We want to find the thickness of a hydrogen-capped film with (110) faces at which SiC (zinc blende) has a minimum direct gap of 2.245 eV, give or take 0.050 eV. The runs use LDA in CP2K. The set of settings that can be run is fixed to 4.6, 6.2, 7.7 and 9.2 Å.

To begin, we calculate at 4.6 Å. The result is 2.952 eV. With the first run at the end of the range already too high, every remaining candidate lies on one side. The workflow picks 6.2 Å and obtains 2.492 eV.

The direction is right and the step was too short. Going on to 7.7 Å, we get 2.218 eV. This meets the target within the tolerance. The search took three runs in total.